## Selection from crystals that contain magnesium for a given mean nearest-neighbour distance

Looking among 11 crystals that contain magnesium for a mean nearest-neighbour distance of 2.755 Å within 0.040 Å. Mean nearest-neighbour distance is calculated for one candidate at a time, with PET-OMat-S in UPET.

Each candidate with its known mean atomic mass:

| candidate | mean atomic mass (u) |
|---|---|
| Mg6Se5S (Cm) | 47.7 |
| Mg4Te3Se (P3m1) | 69.9 |
| MgGeN2 (R-3m) | 31.2 |
| CaMgC2O6 (R-3) | 18.4 |
| Mg4TeO7 (F-43m) | 28.1 |
| MgHgS2 (P3m1) | 72.3 |
| La2MgIn9 (P-3m1) | 111.3 |
| Mg3SnPb2Se6 (C2/m) | 90.0 |
| MgZnSe2 (R3m) | 61.9 |
| MgVAsP (P-6m2) | 45.3 |
| MgZn2Se2S (Cmc2_1) | 57.5 |

For crystals that contain magnesium, earlier results link a higher mean atomic mass mostly to a larger mean nearest-neighbour distance, which guides the next choice. The first candidate, CaMgC2O6, gives 1.490 Å. The result is too low, so Mg3SnPb2Se6 follows, its mean atomic mass higher at 90.0 u. Result 2.858 Å. The result is too high, so Mg4Te3Se follows, its mean atomic mass lower at 69.9 u. Result 2.729 Å. This is the crystal sought, found after three runs.